**Finding a target substitution energy within palladium-doped crystals**

Task: among 12 palladium-doped crystals, find one with a substitution energy of 0.553 eV, within 0.080 eV. The substitution energy is calculated one candidate at a time with PBE in the unnamed code. Known from earlier calculations, the distance to the site's neighbours values of the candidates are as follows.

```
candidate     crystal structure                                                                defect  mean distance to neighbours (Å)
Ba2NaCu2AgO4                P-1                                            Pd-doped, cell of 30 atoms                           1.9765
AlNi                       R-3m  Pd-doped, +1.6% biaxial strain in the (0001) plane, cell of 32 atoms                           2.6952
Co4RuSi10                  Immm                                            Pd-doped, cell of 30 atoms                           2.4879
Cu2O                      Pn-3m                                            Pd-doped, cell of 48 atoms                           2.0555
LuCu5                     F-43m                                            Pd-doped, cell of 24 atoms                           2.9422
AgAu7                     Fm-3m                                            Pd-doped, cell of 32 atoms                           2.9123
Pt2Si3                 P6_3/mmc                                            Pd-doped, cell of 30 atoms                           2.5577
CaCoAgAs2                 I-4m2                                            Pd-doped, cell of 30 atoms                           2.7325
Al3NiCu                    P3m1                                            Pd-doped, cell of 45 atoms                           2.6316
Pt                          fcc                                            Pd-doped, cell of 27 atoms                           2.8012
HfTiO4                       Cm                                            Pd-doped, cell of 48 atoms                           2.0522
NiPtSi2                  Pmn2_1                                            Pd-doped, cell of 32 atoms                           2.6674
```

Earlier results for palladium-doped crystals show that a larger distance to the site's neighbours mostly goes with a lower substitution energy. This guides the choice.

Pd-doped Al3NiCu comes first, with a substitution energy of -0.216 eV. The last result is below the target, so the search moves to a smaller distance to the site's neighbours. Pd-doped Pt2Si3, with 2.5577 Å, gives 0.564 eV. The search ends here, after two runs. This crystal is the one sought.